You want to know what pressure brings the effective hole mass of KHf2BiO6 (Amm2) to 1.68 mₑ, give or take 0.01 mₑ. I find out with r2SCAN in VASP 6.6.1. I can run the calculations at 0, 5, 10 and 15 GPa and at no other settings.

Starting at 0 GPa, I get a value of 1.75 mₑ. The first run was made at an extreme of the available settings, and the value obtained was too high. Only the settings on one side therefore remain, and 10 GPa is taken next. It gives 1.67 mₑ. It falls within the tolerance, which ends the search after two runs.